Finding a crystal with a given minimum direct gap among crystals of space group R-3c

The question is which of 15 crystals of space group R-3c has a minimum direct gap of 5.322 eV, within 0.200 eV. It is answered by calculating the minimum direct gap of the candidates one by one, with r2SCAN in GPAW.

From earlier calculations, the formation energy is already available for every candidate. These values are shown below.

```
candidate	formation energy (eV/atom)
MgGeO3	-2.12
AgSbO3	-1.08
Sc2Se3	-1.94
LuInO3	-2.66
Al2O3	-3.27
YAlO3	-3.60
TaAgO3	-2.22
AlBiO3	-2.20
ZnSiO3	-2.08
Y2O3	-3.85
LuAsO3	-2.09
ZnGeO3	-1.49
CdCS3	-0.09
ZnCO3	-1.58
MgCO3	-2.22
```

Earlier results for crystals of space group R-3c show that those with a higher formation energy mostly have a smaller minimum direct gap. This is used to guide the choice of the next candidate.

1. The calculation is first made for ZnSiO3, giving 3.494 eV.
2. This result is too low, so a crystal with a lower formation energy is chosen next: LuInO3, whose formation energy is -2.66 eV/atom. It gives 1.917 eV.
3. The rule of thumb does not hold for LuInO3: its result has moved away from the target. Other factors besides formation energy must play a part, and the search is continued. A lower formation energy should bring the value up, so Y2O3 is chosen, with -3.85 eV/atom. Its result is 5.190 eV.

The target, 5.322 eV, is met within the tolerance, so the search ends with this crystal after three runs.